Crystals of four elements: selection by maximum zone-centre phonon frequency without LO shift

This section searches 13 crystals of four elements for a crystal with a maximum zone-centre phonon frequency without LO shift of 668.86 cm⁻¹, allowing a deviation of 20.00 cm⁻¹. Calculations with SevenNet-l3i5 in SevenNet are carried out for one candidate after another. The mean atomic mass of each candidate is already known and is listed in the table below.

| candidate | structure | mean atomic mass (u) |
|---|---|---|
| MnAlCoCu | P4mm | 51.10 |
| Na3Al3Ga2N6 | P-6 | 26.67 |
| ZrAuSiAs | P4/nmm | 97.80 |
| RbBaFe4As4 | Cmmm | 74.59 |
| MnFe3CoNi3 | P-4m2 | 57.19 |
| LaYAl2Se6 | R32 | 75.56 |
| NaLaRu2O6 | P4/mmm | 46.00 |
| LiAlSn2O6 | R3 | 36.73 |
| AlCo2Ag2Bi | P3m1 | 94.93 |
| BaSrTi2Se6 | P4/mmm | 79.45 |
| ZrCrAgSe4 | P2/m | 81.00 |
| Ca2TiSnO6 | Amm2 | 34.27 |
| NaInSnO4 | Pmc2_1 | 45.79 |

Earlier results for crystals of four elements show that those with a higher mean atomic mass mostly have a lower maximum zone-centre phonon frequency without LO shift. This guides the choice of candidates.

1. The first calculation is made for BaSrTi2Se6 and yields 240.83 cm⁻¹.
2. Because the last result is too low, the search moves to a crystal with a lower mean atomic mass, namely Na3Al3Ga2N6 (26.67 u). The result is 661.01 cm⁻¹.

Since this result is within the tolerance of the target value, the search among the candidates is complete.